At what biaxial strain in the (0001) plane does the strain normal to the plane of GaBPN (P3m1) reach -0.34 % within 0.06 %? Runs with r2SCAN in VASP 6.6.1 settle this. Calculations are available only at -3, -1.5, +1.5 and +3 %, so the answer must be chosen from these settings.

The search begins at +3 % with a value of -0.61 %. Because a crystal that is stretched in a plane usually gets thinner across it, a value that is too low calls for a move to -1.5 %. That setting gives 0.32 %. A straight line through the two latest results gives about +1.7 % for the target. The nearest available setting, +1.5 %, yields -0.31 %. The target of -0.34 % is thereby reached within the tolerance, after three runs in total.